### Searching crystals of space group P4/mmm that contain nickel for a given Fermi velocity

Which of 9 crystals of space group P4/mmm that contain nickel has a Fermi velocity of 5.53 ×10⁵ m/s, within 0.10 ×10⁵ m/s? Candidates are calculated one at a time, using r2SCAN+rVV10 in VASP. The geometries are PBEsol-relaxed. The table below gives the known mean atomic mass of each candidate.

| candidate | mean atomic mass (u) |
|---|---|
| NiRu | 79.88 |
| Al2CoNi | 42.90 |
| Co2NiPt | 92.91 |
| NiPtRu2 | 113.98 |
| TiNi2W | 87.27 |
| MgNiH2 | 21.25 |
| CoNiSi2 | 43.45 |
| Al2NiRu | 53.43 |
| FeNi | 57.27 |

Earlier results cover crystals of space group P4/mmm that contain nickel. In these, the Fermi velocity is mostly lower where the mean atomic mass is higher. The search uses this as a guide.

The search starts with MgNiH2. The result is 8.11 ×10⁵ m/s. The result is too high. Next is FeNi, with a higher mean atomic mass (57.27 u). It gives 5.53 ×10⁵ m/s. This is the crystal sought. The search ends after two runs.